## The ionisation energy of films that contain oxygen and the search for a target value

Among 15 films that contain oxygen, the aim was to find one with an ionisation energy of 5.40 eV, within 0.10 eV. Each candidate was calculated separately with PBEsol in VASP.

Earlier calculations had given the band gap for each candidate, as shown in the following table.

| candidate | crystal structure | film | band gap (eV) |
|---|---|---|---|
| KIO3(11-20) | R3m | 6.2 Å | 3.211 |
| CoAs2O6(10-11) | P-31m | 12.1 Å | 0.289 |
| BeO(001) | P4_2/mnm | 13.4 Å | 5.530 |
| Li2TaNbO6(010) | Amm2 | 9.8 Å | 3.075 |
| LaTaSi2O8(100) | I-4m2 | 6.9 Å | 3.193 |
| Mg3ZnO4(11-20) | R-3m | 7.5 Å | 1.333 |
| BaSrCu2O3(100) | – | 13 Å, Sr at the surface | 1.536 |
| Sb2O3(001) | Pccn | 5.4 Å | 0.561 |
| Ba3In2O6(101) | I4/mmm | 4.1 Å | 1.242 |
| ZrO2(001) | I4_1/amd | 8.0 Å | 3.271 |
| Li2AlGaO4(010) | C2/m | 4.3 Å | 2.030 |
| La2MgTiO6(010) | P2_1/c | 11.1 Å | 2.924 |
| ZrHfO4(010) | Pmmn | 5.4 Å | 2.523 |
| Sr2HfSnO6(100) | I4/m | 8.5 Å | 2.503 |
| SrCaTi2O6(100) | I-42m | 10.8 Å | 2.591 |

Earlier results showed a trend for films that contain oxygen: those with a larger band gap mostly had a higher ionisation energy. This guided which candidate was tried.

The first candidate was SrCaTi2O6(100), with a calculated ionisation energy of 6.32 eV. Because the result was too high, the search turned to a smaller band gap. BaSrCu2O3(100), with a band gap of 1.536 eV, gave 3.82 eV. From a straight line through the last two results, the target corresponded to a band gap of about 2.203 eV. Among the candidates left, Li2AlGaO4(010) was nearest at 2.030 eV. Its result was 5.37 eV. The result was within the tolerance, so this crystal was the one looked for.